Step by step: matching a target band gap among crystals that contain boron

Here we search among 12 crystals that contain boron for a band gap of 4.416 eV. A result within 0.200 eV counts as a match. We calculate the candidates one after another with WC in SIESTA. The atomic positions and cell shapes come from an earlier relaxation with r2SCAN.

For each candidate, the mean atomic mass is already available. The table below lists it.

| candidate | structure | mean atomic mass (u) |
|---|---|---|
| Sc5BN6 | P3m1 | 26.6 |
| Al2BN3 | P3m1 | 17.8 |
| Al2InB3SbAs5 | Cm | 58.1 |
| LaNiBN | P4/nmm | 55.6 |
| InBP2 | P-4m2 | 46.9 |
| In5BN6 | R3 | 55.7 |
| In5BN6 | P3m1 | 55.7 |
| B3As2N | Imm2 | 32.7 |
| AlB3As2P2 | R3m | 33.9 |
| AlIn2BN4 | I-4 | 40.4 |
| Al5BN6 | P3m1 | 19.1 |
| Al2BP3 | I-4m2 | 26.3 |

Earlier results for crystals that contain boron show that those with a higher mean atomic mass mostly have a smaller band gap. We can use this to guide our choice among the candidates.

Our first choice is AlIn2BN4, and the calculation gives 1.551 eV.

Too low, so next comes Al5BN6 with a lower mean atomic mass of 19.1 u, giving 4.297 eV.

Because this result is within the tolerance, this crystal is the one we were looking for.